This search asks which strain along [0001] under uniaxial stress gives Y2Sc2InN5 (R3m) a mean nearest-neighbour distance of 2.3137 Å, to within 0.0007 Å. Each step is a PET-OMAD-S calculation in UPET. We can compute the crystal only at -2.25, -1.5, -0.75 and 0 %.

Starting at 0 %, we get 2.3159 Å. The value so far is too high. Since stretching a crystal usually moves its atoms apart, the next run moves to -0.75 %, which gives 2.3125 Å. The target of 2.3137 Å falls in the gap between neighbouring settings -0.75 % and 0 %, and both results miss it by more than the tolerance. The search therefore settles on the nearer one, -0.75 %, with 2.3125 Å, and notes that a straight line between the two results meets the target at about -0.49 %.